The task is to find the strain along [0001] under uniaxial stress at which Ga2O3 (R-3c) has a density of 6.324 g/cm³, within 0.007 g/cm³, using PBEsol in Quantum ESPRESSO. Calculations are available only at -2, -1, 0, +1 and +2 %.

Starting at -1 %, the value is 6.434 g/cm³. The value so far is too high. Since stretching a crystal usually lowers its density, the next setting is +1 %, which gives 6.361 g/cm³. By a straight line through the last two points the target lies at about +2.0 %. The run at +2 %, nearest to it, gives 6.327 g/cm³. The result is within the tolerance, and no further run is needed.